Search for the thickness of a film with (110) faces that gives MgO (rock salt) the wanted minimum direct gap

The aim is to find the thickness of a film with (110) faces at which MgO (rock salt) has a minimum direct gap of 2.549 eV (within 0.020 eV), using r2SCAN+rVV10 calculations carried out with VASP 6.6.1. The geometries used here come from an earlier relaxation with PBEsol. Runs are restricted to 4.5, 8.9, 13.4 and 17.9 Å.

Starting at 13.4 Å, the calculation yields 2.618 eV. With the result too high and no direction yet known, a second calculation at 17.9 Å gives 2.640 eV.

Going the other way, to 8.9 Å, yields 2.558 eV. With this value inside the tolerance, the search is complete.

In the table that follows, each run mentioned above appears in the order in which it was performed.

<table>
<tr><th>thickness (Å)</th><th>minimum direct gap (eV)</th></tr>
<tr><td>13.4</td><td>2.618</td></tr>
<tr><td>17.9</td><td>2.640</td></tr>
<tr><td>8.9</td><td>2.558</td></tr>
</table>